This search covers 14 films that contain gallium. The aim is an electron affinity of 3.840 eV, within 0.050 eV, calculated with HSE06 in VASP 6.6.1, one crystal after another. We take structures that were relaxed beforehand with r2SCAN, not with the method of these calculations. The table lists the band gap of every candidate, taken from earlier calculations.

| candidate | crystal structure | film | band gap (eV) |
|---|---|---|---|
| GaIn2Sb2As(11-20) | P3m1 | 6.6 Å | 0.81 |
| Ga3In2As5(010) | Cm | 6.2 Å | 0.99 |
| Ga2GeS(110) | I-42d | 4.0 Å | 2.08 |
| GaIn2Sb3(010) | Imm2 | 20.3 Å | 0.81 |
| Al3Ga2Sb5(11-20) | R3m | 6.5 Å | 0.60 |
| GaIn3Te2Se2(100) | C2 | 4.1 Å | 2.08 |
| Al2GaSb3(11-20) | P3m1 | 8.7 Å | 1.35 |
| Al4GaAsP4(11-20) | R3m | 5.8 Å | 1.10 |
| GaAs(001) | Pa-3 | 3.5 Å | 2.38 |
| GaInSb2(11-20) | R3m | 6.8 Å | 0.65 |
| Al2Ga3Sb4As(100) | Imm2 | 8.6 Å | 1.21 |
| GaP(0001) | R-3m | 6.4 Å | 2.65 |
| Al3GaBiAs3(11-20) | R3m | 10.3 Å | 0.90 |
| AlGa3InP5(11-20) | R3m | 3.9 Å | 2.71 |

Within films that contain gallium, earlier results show that a larger band gap mostly means a smaller electron affinity. The search relies on this rule for these crystals only.

Starting candidate GaP(0001). Result: 2.598 eV. We need a higher value and turn to Al4GaAsP4(11-20), with a smaller band gap of 1.10 eV. It returns 4.874 eV. The result lies above the target. Next is GaAs(001), whose band gap is larger (2.38 eV), and it yields 3.530 eV. Too low. We pick Ga2GeS(110) with a smaller band gap of 2.08 eV and obtain 3.424 eV. The value for Ga2GeS(110) drifts away from the target. The band gap guides the search only in part, and we proceed. Since the value is too low, we try Al2GaSb3(11-20), which has a smaller band gap (1.35 eV). Result: 3.851 eV. That settles it. This crystal is the one sought, found after five runs.